## Adjusting biaxial strain in the (001) plane to reach a specified birefringence in MgO (rock salt)

Which biaxial strain in the (001) plane gives MgO (rock salt) a birefringence of -0.029, to within 0.002? This is determined by calculations with PBEsol in Quantum ESPRESSO. Only the settings 0, +1, +2 and +3 % are available for runs.

A first calculation at 0 % yields 0.000.

Because the first run sat at the edge of the range and its value was too high, the search can only move in one direction. +2 % is next and yields -0.019.

From the last two runs, a linear estimate gives roughly +3.1 %. The closest setting that can be used is +3 %. It yields -0.030.

That meets the target of -0.029. Search complete.